Our search covers 13 crystals that contain oxygen. The target is a density of 5.673 g/cm³ with a tolerance of 0.200 g/cm³. Each step is one calculation with LAK in VASP 6.6.1. The mean atomic mass is already known for every candidate. It is listed below.

\begin{tabular}{lrr}
\hline
candidate & structure & mean atomic mass (u) \\
\hline
YTaO4 & Cmmm & 56 \\
Pb2TeO5 & C2/m & 78 \\
HfO2 & Pca2\_1 & 70 \\
ScAsO4 & Cmmm & 31 \\
SiO2 & P6\_322 & 20 \\
TlHO2 & Pa-3 & 59 \\
KScHf2O6 & Pmm2 & 54 \\
KLaHfTiO6 & F-43m & 50 \\
Sr2ZrFeO6 & Fm-3m & 42 \\
La2YAlO6 & Fm-3m & 49 \\
LaAlO3 & R-3c & 43 \\
TiNbPb2O6 & P4mm & 65 \\
Ru2Bi2O7 & Fd-3m & 67 \\
\hline
\end{tabular}

We can make use of earlier results for crystals that contain oxygen. In those, the mean atomic mass and the density mostly rise together, so a higher mean atomic mass points to a higher density.

First in line is TlHO2. The calculated density is 9.004 g/cm³. That is too high, so next we pick a crystal with a lower mean atomic mass: Sr2ZrFeO6, at 42 u. It gives 5.535 g/cm³. This is within the tolerance of the target, so this crystal is the one we were looking for.